Using PET-OMAD-S in UPET 0.3.1, I calculated the Grüneisen parameter for one candidate at a time, to find which of 11 crystals of space group P3m1 that contain tellurium reaches 0.82 within 0.01. Earlier calculations provide the formation energy for all of the candidates, which I list here.

| candidate | formation energy (eV/atom) |
|---|---|
| Mg2TeS | -1.071 |
| ZnBeCdTe3 | -0.321 |
| HgCdTe2 | -0.253 |
| ZnCdTe2 | -0.371 |
| Zn2TeS | -0.543 |
| MgCd2Te3 | -0.527 |
| MgCd2TeS2 | -0.731 |
| MgCd2Te2Se | -0.604 |
| Zn2CdTeS2 | -0.571 |
| MgZnBeTe3 | -0.473 |
| MgZn2TeSe2 | -0.733 |

To choose the next candidate, I relied on earlier results for crystals of space group P3m1 that contain tellurium: those with a higher formation energy mostly show a larger Grüneisen parameter. The first candidate was Zn2TeS, for which the Grüneisen parameter came out as 0.71. Since this falls short of the target, I turned to a crystal with a higher formation energy, namely ZnCdTe2 (-0.371 eV/atom), and obtained 0.62. The result for ZnCdTe2 moved away from the target, against the rule of thumb, so the formation energy is evidently not all that counts. I continued the search nonetheless. To bring the value up, the next crystal needed a higher formation energy. I took HgCdTe2, with -0.253 eV/atom, and the result was 0.82. This is the crystal I was looking for, so the search ends here.